Search among crystals that contain iodine for a given density

Question: which of 9 crystals that contain iodine has a density of 3.761 g/cm³, within 0.090 g/cm³? The density is calculated with r2SCAN in VASP 6.6.1, one candidate at a time.

For all candidates the mean atomic mass is available in advance, as listed below.

| candidate | mean atomic mass (u) |
|---|---|
| CaHI (P4/nmm) | 56.0 |
| AgI (wurtzite) | 117.4 |
| NaMgI3 (cubic perovskite) | 85.6 |
| CuI (zinc blende) | 95.2 |
| SrTlI3 (cubic perovskite) | 134.5 |
| H3C5I2N (Fmm2) | 30.1 |
| NaCdI3 (cubic perovskite) | 103.2 |
| VI (CsCl type) | 88.9 |
| NaI (rock salt) | 74.9 |

The selection uses a trend seen in earlier results for crystals that contain iodine: a higher mean atomic mass mostly comes with a higher density. Run 1: SrTlI3, density 4.341 g/cm³. The value is above the target. The next candidate, AgI, has a lower mean atomic mass (117.4 u) and gives 5.500 g/cm³. The rule fails for AgI, whose result is further from the target. The mean atomic mass is not all that counts. Since the result exceeds the target, the search turns to NaI, whose mean atomic mass is lower, at 74.9 u. Its result is 3.719 g/cm³. With a deviation from 3.761 g/cm³ inside the tolerance, this crystal is the one sought.